Among 9 crystals that contain yttrium, we look for an elastic constant C11 of 151.4 GPa, within 8.0 GPa. Calculations with AM05 in SIESTA handle one candidate at a time.

For each candidate, the formation energy comes from earlier calculations. They are listed below.

```
candidate	formation energy (eV/atom)
YGaN2 (P-4m2)	-0.967
YAs (rock salt)	-1.617
Y3InN (Pm-3m)	-1.169
YBi (rock salt)	-0.948
YAlN2 (P4/mmm)	-1.243
YP (rock salt)	-1.690
YSb (rock salt)	-1.206
YAlN2 (R-3m)	-1.504
YAu (CsCl type)	-0.840
```

The choice of candidates draws on a trend seen in crystals that contain yttrium. There, a higher formation energy mostly goes with a lower elastic constant C11.

We start with YGaN2. The calculation gives 214.2 GPa. That is too high, so the next candidate should have a higher formation energy. The choice is YAu, whose formation energy is -0.840 eV/atom. It gives 151.0 GPa. This crystal is the one the search was looking for.